## Searching crystals of space group C2/m that contain carbon for a target net spin moment per atom

Candidates: 10 crystals of space group C2/m that contain carbon. Wanted: a net spin moment per atom of 2.38 μB, tolerance 0.10 μB. The net spin moment per atom is computed candidate by candidate with PBE+U in VASP 6.6.1.

Earlier calculations give the volume per atom for every candidate. These values are listed here.

```
candidate     volume per atom (Å³)
Gd2Y6Rh5C12                   14.9
Gd2Fe5B2C2                    12.0
SrCoC2O6                      12.0
Eu2Y6Ir5C12                   15.6
BaNiC2O6                      12.5
Gd4Ni3C5                      15.2
Gd4Ni2PtC5                    15.9
BaCoC2O6                      12.7
Gd2Fe17C                      13.2
Gd2Zn3Fe14C2                  12.9
```

Guide for this search: among crystals of space group C2/m that contain carbon, those with a larger volume per atom mostly have a larger net spin moment per atom. This comes from earlier results. The search starts with Gd2Zn3Fe14C2, which gives 0.61 μB. That is too low. Next comes a crystal with a larger volume per atom: Gd4Ni2PtC5, at 15.9 Å³. It gives 2.41 μB. The target was 2.38 μB. This crystal meets it. No further candidates are needed.